The aim is to find the biaxial strain in the (11-20) plane at which the minimum direct gap of AlGaIn2O6 (P-6m2) reaches 2.12 eV, within 0.02 eV. This is determined by a series of PBEsol calculations in ABINIT. Calculations are available only at the following settings: -2, -1, 0, +1 and +2 %.

Starting at -1 %, one obtains 2.21 eV.

The result lies above the target. To establish which way to proceed, the calculation is repeated at -2 %, with the result 2.29 eV.

Drawing a straight line through the two most recent points, one expects the target at roughly +0.1 %. The run at 0 %, the nearest available setting, gives 2.13 eV.

The target of 2.12 eV is thereby met within the tolerance, and the search stops here.

The table that follows lists each of the runs described above, ordered as they were performed.

| strain (%) | minimum direct gap (eV) |
|---|---|
| -1 | 2.21 |
| -2 | 2.29 |
| 0 | 2.13 |